### Matching a target mean nearest-neighbour distance in AlCu (C2/m) through the biaxial strain in the (001) plane

The question is at which biaxial strain in the (001) plane the mean nearest-neighbour distance of AlCu (C2/m) reaches 2.4525 Å, within 0.0007 Å. I answered it with calculations using PET-OMAD-S in UPET 0.3.1. Keep in mind that calculations could only be done for 0, +1, +2 and +3 %.

Starting at 0 %, the result is 2.4453 Å. Here the physics helps: stretching a crystal usually moves its atoms apart. With the current value too low, the search moves to +1 %, giving 2.4505 Å.

Continuing in the same direction to +2 % gives 2.4538 Å. Since +1 % and +2 % are adjacent settings and their results straddle 2.4525 Å without either landing within tolerance, there is nothing more to try. The nearest is +2 %, giving 2.4538 Å. Drawing a straight line between the two gives about +1.6 %.

Here are all the runs described above, in the order I made them:

```
strain (%)  mean nearest-neighbour distance (Å)
0                                        2.4453
1                                        2.4505
2                                        2.4538
```